Among 9 crystals of three elements, a crystal with an effective electron mass of 0.199 mₑ, to within 0.030 mₑ, was sought. Candidates were calculated one after another with PBE, using PySCF. The table below gives the band gap of every candidate, as known from previous calculations.

```
candidate     structure  band gap (eV)
In2TeSe          Pmn2_1           0.63
ZrPtGe     half-Heusler           1.26
YGaO3          P6_3/mmc           2.47
Al3InN4              Pm           2.07
ZrHfO4            P-4m2           4.31
Zn3CdTe4           P3m1           0.83
LuScO3             P3m1           3.52
ScBiO3             P3m1           1.19
HfGeO4            P-4m2           0.95
```

For crystals of three elements, previous results indicated that the band gap and the effective electron mass mostly rose together, those with a larger band gap having a larger effective electron mass. This informed the selection. The search began with Al3InN4, which gave an effective electron mass of 0.247 mₑ. The value lay above the target, so the search moved to a smaller band gap. For ZrPtGe, with 1.26 eV, the calculation gave 1.118 mₑ. Contrary to the rule of thumb, the calculation for ZrPtGe led away from the target. The band gap was therefore not a complete guide. To lower the result, a candidate with a smaller band gap was selected, namely In2TeSe (0.63 eV). It gave 0.191 mₑ. With this result the search was complete, as the crystal met the target.